## Selecting among crystals that contain sulfur by Debye temperature

The aim is to find, among 16 crystals that contain sulfur, one whose Debye temperature equals 299.90 K within 9.00 K. Candidates are calculated one at a time with PBEsol, using VASP 6.6.1. Below, each candidate is listed with its known mean atomic mass.

| candidate | mean atomic mass (u) |
|---|---|
| Sr2MgS3 (P-3m1) | 49.3 |
| CaAl2S4 (I-4) | 31.8 |
| ZrS (WC type) | 61.6 |
| Sn4PbS5 (I4/mmm) | 84.2 |
| ZnHg2S3 (P3m1) | 93.8 |
| Zn3Se2S (I-4m2) | 64.4 |
| Mg3Cd3Se5S (P3m1) | 69.8 |
| Na2Mg2CS (P4mm) | 23.1 |
| Zn4TeSe2S (Pmm2) | 72.4 |
| Ba3SrS4 (Pm-3m) | 78.5 |
| MgS2 (C2/m) | 29.5 |
| Cd6TeS5 (P31m) | 80.2 |
| Mg3HgSe2S2 (Pmm2) | 61.9 |
| Cd4TeS3 (P-4m2) | 84.2 |
| Zn2CdS3 (P3m1) | 56.6 |
| Y3ScS4 (Pm-3m) | 55.0 |

The choice of candidates follows a trend from earlier results for crystals that contain sulfur: a higher mean atomic mass mostly comes with a lower Debye temperature.

The first candidate is Ba3SrS4, with a calculated Debye temperature of 268.91 K. To raise the result, we select Mg3Cd3Se5S, with a lower mean atomic mass of 69.8 u. Its value is 207.87 K. The result for Mg3Cd3Se5S moved away from the target, against the rule of thumb, so the mean atomic mass is not the only factor. The search continues. Being below the target, the result calls for a lower mean atomic mass. The next candidate, Sr2MgS3 at 49.3 u, gives 358.31 K. A straight line through the last two results puts the target at a mean atomic mass of about 57.3 u. Of the remaining candidates, Zn2CdS3 comes nearest (56.6 u), and it gives 294.47 K. The search is thus complete after four runs, with this crystal as the result.